This section determines the strain along [110] under uniaxial stress for which Cu8SO3 (P-42m) attains a transverse strain of 0.9 %, to within 0.1 %, using PBEsol calculations in VASP. The calculations are possible at the settings -2, -1, +1 and +2 % and at no others.

As a starting point, a run at -1 % yields 0.5 %. So far the value is too low. Since a crystal that is stretched in one direction usually shrinks across it, the next setting should lie on the side that corrects this, and -2 % was chosen. It gave 1.0 %. This is within the tolerance, and the search ends here after two runs.